To find out which pressure brought the isotopically pure lattice thermal conductivity at 300 K of B2SbP (P-4m2) to 271.40 W/(m K) (within 4.00 W/(m K)), I did a series of calculations in VASP with PBEsol. Only the settings 0, 2, 4, 6 and 8 GPa were available for runs, so I could not check anything in between.

The first run, at 0 GPa, gave 247.35 W/(m K). The result from the first run, made at an end setting, was too low. Because no setting existed past that end, the search could only continue in one direction, and 2 GPa gave 269.38 W/(m K). Since that was close enough to 271.40 W/(m K), no further runs were needed.